# Finding the pressure that gives Mo3Sb2 (R-3m) a chosen lattice parameter a

Our goal: tune the pressure until the lattice parameter a of Mo3Sb2 (R-3m) comes to 5.8131 Å, to within 0.0100 Å. Each run is a PBE calculation done in SIESTA. Keep in mind that runs are possible only at 0, 3, 6 and 9 GPa, and at no other setting.

We begin at 0 GPa, which gives 5.8367 Å. Here the physics tells us where to go: pressure usually shortens the lattice parameters. Our value is too high, so we step to 3 GPa and get 5.7870 Å. The settings 0 GPa and 3 GPa are next to each other, and the target of 5.8131 Å falls between their results. Neither is close enough. The better of the two is 0 GPa, giving 5.8367 Å. If we join the two results with a straight line, it reaches the target at about 1.4 GPa.